Tuning the minimum direct gap of CdZnS2 (P3m1) through the thickness of a film with (11-20) faces

The task is to find the thickness of a film with (11-20) faces at which CdZnS2 (P3m1) has a minimum direct gap of 2.195 eV. A deviation of 0.030 eV is allowed. Each run uses PBEsol in Quantum ESPRESSO. Only a fixed set of settings is available. These are 3.9, 5.9, 7.9 and 9.8 Å.

The first setting tried is 9.8 Å. It yields 1.928 eV. The first run was made at an extreme setting. Its result was too low. That leaves only the settings on one side. The next choice is 5.9 Å, which gives 2.198 eV. This value is close enough to the target. No further runs are needed.